### Finding the biaxial strain in the (0001) plane that gives Li2GeTeO6 (R3) a chosen band gap

At which biaxial strain in the (0001) plane does the band gap of Li2GeTeO6 (R3) come to 1.623 eV, within 0.008 eV? Calculations with PBEsol in ABINIT answer this. The structures used here come from an earlier relaxation with PBE. Runs are available only at the following settings: -1, 0, +1 and +2 %.

The first calculation is done at +2 % and comes out at 1.511 eV.

The search started at one end of the range of settings. That first value was too low, so the search has to head the other way. Trying 0 % gives 1.619 eV. So the answer is 0 %, which gives 1.619 eV. It took two runs to get there.